**Screening of crystals that contain selenium for a target shear modulus**

The task is to identify which of 16 crystals that contain selenium has a shear modulus of 85.97 GPa within 2.00 GPa. Candidates are calculated one after another with GFN1-xTB, using tblite 0.8.0. Values of volume per atom from earlier calculations are given below for all candidates.

| candidate | volume per atom (Å³) |
|---|---|
| ZrW3Se5S3 (P3m1) | 19.25 |
| ZrSe2 (Pca2_1) | 22.92 |
| Be6Te5Se (Cm) | 20.70 |
| HfW3Se8 (P1) | 20.29 |
| BeSe (wurtzite) | 17.04 |
| CdPb4Se5 (I4/mmm) | 25.94 |
| WMoSe4 (P-6m2) | 19.35 |
| TaWMo2Se3S5 (Pm) | 17.77 |
| WMoSe2S2 (P3m1) | 18.27 |
| NbW3SeS7 (Pm) | 17.03 |
| Nb2Mo2SeS5 (Pm) | 17.42 |
| Zr2CuSe4 (spinel) | 23.33 |
| WMoSeS3 (P3m1) | 17.73 |
| Zr4CuAuSe8 (F-43m) | 23.73 |
| BeSe (rock salt) | 15.00 |
| Be6TeSe5 (Cm) | 17.78 |

In earlier results for crystals that contain selenium, the volume per atom and the shear modulus mostly change in opposite directions. This relation, limited to crystals that contain selenium, served as a guide in the search.

Starting with Be6Te5Se, a value of 59.53 GPa is obtained.

As the value falls short of the target, a candidate with a smaller volume per atom is chosen, namely NbW3SeS7 (17.03 Å³), which yields 30.00 GPa.

Against the expected tendency, NbW3SeS7 gives a value further from the target, so the volume per atom cannot be the sole criterion. Further calculations are performed. A crystal with a smaller volume per atom is required because the result lies below the target. BeSe (rock salt), with a volume per atom of 15.00 Å³, is calculated next and gives 86.49 GPa.

As this value lies within the tolerance of the target, the search among the crystals was concluded with this candidate.